**Searching among crystals of space group I4_1/amd for a given density**

Which of 14 crystals of space group I4_1/amd has a density of 11.10 g/cm³, within 0.30 g/cm³? The density is calculated with PBEsol in VASP, one candidate at a time. The mean atomic mass of each candidate is already known and is listed below.

```
candidate  mean atomic mass (u)
Pb                       207.20
Al                        26.98
Ga                        69.72
SnO2                      50.24
Rh                       102.91
YPO4                      30.65
CdH2                      38.14
Zn                        65.38
Sb                       121.76
Li                         6.94
TiO2                      26.62
Ba                       137.33
Sc                        44.96
Nb                        92.91
```

The choice is guided by earlier results for crystals of space group I4_1/amd. In these, a higher mean atomic mass mostly accompanies a higher density.

The search starts with YPO4, which gives 4.30 g/cm³. The result falls short of the target. The next candidate should have a higher mean atomic mass, and Ba, at 137.33 u, is chosen. It yields 4.11 g/cm³. The result for Ba moved away from the target, against the rule of thumb. The mean atomic mass is evidently not all that counts. The search continues. A value below the target calls for a higher mean atomic mass. The choice is Pb, whose mean atomic mass is 207.20 u, and its result is 11.04 g/cm³. The search is complete. This crystal is the one that was looked for.